We want to find the pressure at which CdSnO2 (P2_1/m) has a lattice parameter b of 3.512 Å, with a tolerance of 0.010 Å. To do this, we run PBE+D3(BJ) calculations in VASP 6.6.1 at several settings. Only a fixed set of settings is available for the runs, namely 0, 3, 6 and 9 GPa.

Our first calculation is at 9 GPa. The result is 3.310 Å. The result so far is too low. Since pressure usually shortens the lattice parameters, the next setting should lie on the side that corrects this, so we ran 6 GPa, which gave 3.361 Å. That was a step the right way, yet too small. The next run is further on, at 3 GPa, and it yields 3.431 Å. From a linear estimate based on the last two runs, about -0.5 GPa should reach the target. The closest setting available is 0 GPa, giving 3.515 Å. This meets the target within the tolerance, and the search stops here. All together, four runs were made.